At which pressure does the shear modulus of CuAu (P4/mmm) reach 45.1 GPa, within 0.5 GPa? This is determined by calculations with PBEsol in VASP. No settings other than 0, 3, 6, 9 and 12 GPa were considered in the calculations.

At 0 GPa, the first run yields 37.7 GPa.

The extreme setting used first gave too low a value. Consequently, only the settings on one side were left to be tried, and the run with 3 GPa followed, yielding 40.6 GPa.

A straight line through the last two runs reaches the target at about 7.7 GPa. The nearest available setting is 9 GPa, which gives 46.1 GPa.

The target lies between the results at 3 GPa and 9 GPa, so 6 GPa, which lies between them, is taken next. It gives 43.4 GPa.

Although 45.1 GPa is bracketed by the results for 6 GPa and 9 GPa, which are neighbouring settings, neither result is close enough to it. No finer setting is available. The best result is 46.1 GPa, for 9 GPa, and linear interpolation puts the target at about 7.9 GPa.